**Screening crystals that contain titanium for a prescribed formation energy**

Which of the 10 crystals that contain titanium has a formation energy of -3.522 eV/atom? A result within 0.100 eV/atom is accepted, and the formation energy is obtained for each candidate separately from LDA calculations in VASP 6.6.1. Earlier calculations provide the mean nearest-neighbour distance for every candidate, as given in the following table.

<table>
<tr><th>candidate</th><th>structure</th><th>mean nearest-neighbour distance (Å)</th></tr>
<tr><td>HfTiO4</td><td>Pmc2_1</td><td>1.88</td></tr>
<tr><td>TiIn2FeO6</td><td>P-6m2</td><td>1.96</td></tr>
<tr><td>TiSi2</td><td>Fddd</td><td>2.51</td></tr>
<tr><td>TiTaSi4</td><td>Pmma</td><td>2.49</td></tr>
<tr><td>Mg2TiMnO6</td><td>P4/mmm</td><td>1.97</td></tr>
<tr><td>Ti5Si3</td><td>P6_3/mcm</td><td>2.52</td></tr>
<tr><td>Ba2TiNbO6</td><td>P4/mmm</td><td>2.17</td></tr>
<tr><td>ZrTiC</td><td>R3m</td><td>2.16</td></tr>
<tr><td>Ti3N2</td><td>R-3m</td><td>2.05</td></tr>
<tr><td>TiSnPb2O6</td><td>Pmm2</td><td>2.04</td></tr>
</table>

The selection is guided by earlier results for crystals that contain titanium, in which a larger mean nearest-neighbour distance mostly accompanies a higher formation energy.

TiIn2FeO6 is calculated first. The result is -2.163 eV/atom.

As the result is too high, HfTiO4 is taken next, its mean nearest-neighbour distance of 1.88 Å being smaller. The calculation gives -3.524 eV/atom.

Since the target of -3.522 eV/atom is met within the tolerance, this crystal is taken as the answer.